For GaIn3N4 (Pm), I need the share of N replaced by Si that brings the lattice parameter b to 3.3156 Å, within 0.0050 Å. The runs use LDA in VASP 6.6.1. Only 0, 6.25, 12.5 and 25 % can be computed, so I stay with those.

First run, at 12.5 %: 3.3782 Å.

That is above the target. I cannot yet tell the direction, so I run 25 % as well. Result: 3.3182 Å.

This result is within the tolerance, so no further runs are needed.